The aim here is to find, among 12 crystals of three elements, one with a cohesive energy of 1.8 eV/atom to within 0.1 eV/atom. Each candidate is calculated in turn using Hartree-Fock in VASP. The geometries were taken from an earlier relaxation carried out with r2SCAN.

Each candidate's mean atomic mass is known in advance, as the following table shows.

| candidate | mean atomic mass (u) |
|---|---|
| CuPN2 (I-42d) | 31 |
| Be4Se3O (P-43m) | 36 |
| TeSeO6 (R-3) | 38 |
| LiAlO2 (R3m) | 16 |
| AlCuS2 (R-3m) | 39 |
| ZnBeTe2 (R3m) | 82 |
| ZnCdO2 (P-4m2) | 52 |
| Si3CN4 (Pm) | 19 |
| Li9SbAs2 (Immm) | 28 |
| CaMgC4 (Cmmm) | 19 |
| TeSO6 (R-3) | 32 |
| AgAsN2 (I-42d) | 53 |

Earlier results for crystals of three elements show that those with a higher mean atomic mass mostly have a lower cohesive energy, which helps guide the choice here. Our first calculation, for Be4Se3O, yields 3.0 eV/atom. Since the result is above the target, the next candidate should have a higher mean atomic mass. We pick AgAsN2 (53 u), which gives 1.0 eV/atom. From a linear estimate based on the last two results, the target lies at a mean atomic mass of about 46 u. Among those left, ZnCdO2 is nearest (52 u) and gives 1.8 eV/atom. That makes it the crystal the search was after, and it ends after three runs.